# Finding the biaxial strain in the (010) plane that gives MgZn2CdO4 (Pm) a chosen minimum direct gap

The aim is to find the biaxial strain in the (010) plane at which MgZn2CdO4 (Pm) has a minimum direct gap of 0.77 eV, to within 0.01 eV. Each trial setting is calculated with WC using GPAW with local orbitals. The structures were not relaxed with the method used for these calculations. They come from an earlier relaxation with PBEsol. Runs are available at -1, 0, +1 and +2 % and at no other settings.

The search opens with a run at 0 %, which gives 0.73 eV. Since the result is below the target and one run gives no direction, we add a run at -1 %, which yields 0.78 eV. That is within the tolerance, and the search stops here, after two runs in total. Interpolation between the runs puts the setting for 0.77 eV itself at about -0.80 %.